# Screening crystals that contain fluorine for a given longitudinal speed of sound

Here 14 crystals that contain fluorine are screened for a longitudinal speed of sound of 4.882 km/s, within 0.100 km/s. The longitudinal speed of sound of each candidate is computed separately with PET-MAD-S 1.6 in UPET 0.3.1.

The table below lists the volume per atom for each candidate. The values come from earlier calculations.

```json
[
  {"candidate": "CsRbZrF6", "structure": "P-3m1", "volume per atom (Å³)": 18.45},
  {"candidate": "CsMgF3", "structure": "cubic perovskite", "volume per atom (Å³)": 14.73},
  {"candidate": "SrCdF4", "structure": "P4/nmm", "volume per atom (Å³)": 14.49},
  {"candidate": "NaTlGeF6", "structure": "F-43m", "volume per atom (Å³)": 15.71},
  {"candidate": "HfNF", "structure": "half-Heusler", "volume per atom (Å³)": 11.29},
  {"candidate": "BaCa3Cl4F4", "structure": "I4mm", "volume per atom (Å³)": 18.99},
  {"candidate": "Rb2ClF", "structure": "P4/mmm", "volume per atom (Å³)": 30.47},
  {"candidate": "TlSbF8", "structure": "Amm2", "volume per atom (Å³)": 13.77},
  {"candidate": "La2SeNF", "structure": "C2/m", "volume per atom (Å³)": 22.18},
  {"candidate": "CsPbF3", "structure": "cubic perovskite", "volume per atom (Å³)": 22.54},
  {"candidate": "NaAgAu2F8", "structure": "I422", "volume per atom (Å³)": 14.32},
  {"candidate": "RbClF2", "structure": "R-3m", "volume per atom (Å³)": 19.01},
  {"candidate": "RbWN2F", "structure": "P4/mmm", "volume per atom (Å³)": 13.56},
  {"candidate": "CaMgNF", "structure": "I-4m2", "volume per atom (Å³)": 13.35}
]
```

The choice of candidates rests on earlier results for crystals that contain fluorine. In these, the longitudinal speed of sound is mostly lower where the volume per atom is larger. Beginning with BaCa3Cl4F4, the calculated longitudinal speed of sound is 4.649 km/s. Being below the target, this calls for a candidate with a smaller volume per atom. CsRbZrF6, at 18.45 Å³, gives 3.278 km/s. With CsRbZrF6, the search moved away from the target despite the rule of thumb. The volume per atom is only part of the picture. A result that is too low calls for a smaller volume per atom. The candidate HfNF has 11.29 Å³. It yields 5.631 km/s. Line through the last two results: volume per atom ≈ 13.57 Å³. Nearest candidate left is RbWN2F at 13.56 Å³. It gives 6.261 km/s. The result for RbWN2F moved away from the target, against the rule of thumb. The volume per atom is therefore not all that counts. Since the result is too high, NaTlGeF6 is chosen next for its larger volume per atom of 15.71 Å³. It yields 3.421 km/s. A straight line through the last two results puts the target at a volume per atom of about 14.60 Å³. Of the crystals left, SrCdF4 comes nearest (14.49 Å³) and gives 4.855 km/s. This crystal is therefore the one that was sought.